The mean nearest-neighbour distance of Hf3SnS8 (P-3m1) should come to 2.571 Å, give or take 0.001 Å. We vary the biaxial strain in the (0001) plane and compute the mean nearest-neighbour distance with SevenNet-l3i5+D3(BJ) in SevenNet. The available settings are 0, +1, +2 and +3 %. No other settings can be run.

Starting at 0 % yields 2.547 Å.

The current value is too low, and stretching a crystal usually moves its atoms apart. We therefore try +2 % and get 2.563 Å.

A straight line through the last two points gives about +3.0 %. The nearest available setting is +3 %. It yields 2.571 Å.

This is within the tolerance, so the search ends.